Finding the biaxial strain in the (001) plane at which GeSnO4 (P2_1/c) reaches a target band gap

The biaxial strain in the (001) plane is sought at which the band gap of GeSnO4 (P2_1/c) reaches 0.871 eV, within 0.010 eV. This is answered by calculations with PBE in GPAW. Available settings: -0.8, 0, +0.8 and +1.6 %. No other settings can be run.

First, +0.8 % is tried. It gives 0.738 eV. Too low a value is obtained. One run does not show the direction. A second run is therefore made at -0.8 %, with 0.878 eV.

The target of 0.871 eV is therefore reached within the tolerance. The search stops here. If the runs are interpolated, 0.871 eV is reached at about -0.720 %.